At what pressure does the lattice parameter a of ZnAl2GeO6 (P-6m2) reach 3.113 Å, within 0.001 Å? Calculations with r2SCAN+D3(BJ) in VASP 6.6.1 are used to answer this. Calculations are available only at 0, 1.5, 3 and 4.5 GPa.

A first calculation at 1.5 GPa gives 3.117 Å.

The value so far is too high. Since pressure usually shortens the lattice parameters, the next setting is 4.5 GPa, which gives 3.108 Å.

A straight line through the last two runs reaches the target at about 2.8 GPa. The nearest available setting is 3 GPa, which gives 3.113 Å.

This run is within the tolerance, and the search concludes after three runs.